This search determined the pressure at which the minimum direct gap of SiO2 (P4_12_12) equalled 7.589 eV within 0.020 eV, using HSE06@PBE in GPAW. Before these calculations, all structures had been relaxed using PBEsol. Calculations could be carried out only at 0, 1.5, 3 and 6 GPa.

Starting at 0 GPa, the calculation returned 7.407 eV. The first run, at an extreme setting, had fallen short of the target. With only one direction open, 3 GPa came next. Its result was 7.702 eV. A linear estimate from the last two runs gave about 1.9 GPa, and the calculation was therefore made at 1.5 GPa, the nearest setting, yielding 7.588 eV. The result lay within the tolerance around the target of 7.589 eV, so no further run was made.